This search uses PET-OMAD-S in UPET 0.3.1 to find out at which biaxial strain in the (0001) plane the in-plane stress of ScAgO2 (P6_3/mmc) comes to -2.362 GPa, within 0.200 GPa. Runs can be done only at -1, -0.5, +0.5 and +1 %, and at no other settings.

At -0.5 %, the first result is -1.180 GPa. -1 % comes next, because the value is too high and more stretching needs more tensile stress. This run gives -2.405 GPa. Close enough to -2.362 GPa, so no further runs are needed.